Screening of crystals with the cubic perovskite structure for a specified elastic constant C44

To find which of 13 crystals with the cubic perovskite structure reaches an elastic constant C44 of 168.93 GPa to within 4.00 GPa, candidates were calculated in turn using r2SCAN as implemented in the unnamed plane-wave code.

For each candidate, the formation energy had already been calculated. These values are as follows.

| candidate | formation energy (eV/atom) |
|---|---|
| CaRuO3 | -1.93 |
| BaSnO3 | -2.46 |
| RbSnI3 | -1.11 |
| LaAlO3 | -3.62 |
| SrGeO3 | -2.44 |
| BaTaO3 | -3.14 |
| PbTiO3 | -2.52 |
| RuPbO3 | -1.10 |
| BaZrO3 | -3.60 |
| TiInO3 | -2.28 |
| YAlO3 | -3.53 |
| BaPbO3 | -1.90 |
| SrHfO3 | -3.61 |

For crystals with the cubic perovskite structure, earlier calculations indicate that the elastic constant C44 is mostly lower where the formation energy is higher. The search made use of this.

The first candidate is BaPbO3, whose elastic constant C44 comes out as 63.43 GPa.

The value being too low, the search turns to SrHfO3, which has a lower formation energy (-3.61 eV/atom). Its calculated value is 87.03 GPa.

Too low a value calls for a lower formation energy, so LaAlO3, with -3.62 eV/atom, follows and gives 169.55 GPa.

This crystal is therefore the one that was sought, and the search ended there.